# Finding the strain along [111] under uniaxial stress at which InAg3 (Cu3Au type) reaches a target Fermi velocity

Which strain along [111] under uniaxial stress gives InAg3 (Cu3Au type) a Fermi velocity of 12.801 ×10⁵ m/s, within 0.010 ×10⁵ m/s? Runs with MVS in VASP are carried out until this is settled. The calculations use structures that had previously been relaxed with r2SCAN. Calculations can be carried out only at the following settings: 0, +1.2, +2.4 and +3.6 %.

Starting at 0 %, the value comes out as 12.955 ×10⁵ m/s. An initial value above the target, obtained at the limit of the range, left settings on only one side to try. Next was +1.2 %: 12.889 ×10⁵ m/s. From the last two runs, a linear estimate gives about +2.8 %. The next run is made at +2.4 %, the setting closest to it, with the result 12.800 ×10⁵ m/s. With this value the target of 12.801 ×10⁵ m/s is met within the tolerance, and the search is finished.